### Using the pressure to reach a given bulk modulus for BeTe (zinc blende)

Using Quantum ESPRESSO with PBEsol, we search for the pressure at which the bulk modulus of BeTe (zinc blende) equals 76.33 GPa within 1.00 GPa. Calculations are possible at 0, 2, 4 and 6 GPa, but not at any setting in between.

We start at 2 GPa, which gives 68.97 GPa. That value is too low, but a single run does not show in which direction to move. A second run at 4 GPa gives 76.67 GPa. This is within the tolerance, so the search stops here.